# Finding, among crystals that contain sodium, a crystal that meets a required band gap

Which of 8 crystals that contain sodium has a band gap of 3.5 eV, within 0.1 eV? Calculations with PW91 in ABINIT answer this, one candidate at a time.

Earlier calculations provide the volume per atom for every candidate, as collected below.

| candidate | volume per atom (Å³) |
|---|---|
| Na3SI (Pm-3m) | 30.314 |
| Na3LiH4 (Pm-3m) | 12.956 |
| NaH (rock salt) | 14.305 |
| Na6BiP (R-3m) | 25.435 |
| NaLiH2 (P4/mmm) | 11.516 |
| NaCuCl2 (P4/mmm) | 19.521 |
| Na3SI (R3m) | 30.319 |
| NaLi3H4 (Pm-3m) | 9.926 |

Earlier results for crystals that contain sodium show that those with a larger volume per atom mostly have a smaller band gap. This guides the choice among the candidates. Taking Na3SI (Pm-3m) as the first candidate, we obtain a band gap of 2.5 eV. The value is below the target, and the next candidate is therefore Na6BiP, whose volume per atom of 25.435 Å³ is smaller. Its result is 0.0 eV. That Na6BiP moves the result away from the target runs against the rule of thumb and indicates that more than the volume per atom is involved. The search continues from here. Since the result falls short of the target, we turn to a smaller volume per atom and take NaLi3H4, with 9.926 Å³, which gives 3.5 eV. That agrees with 3.5 eV within the tolerance, so this crystal is the one we were looking for.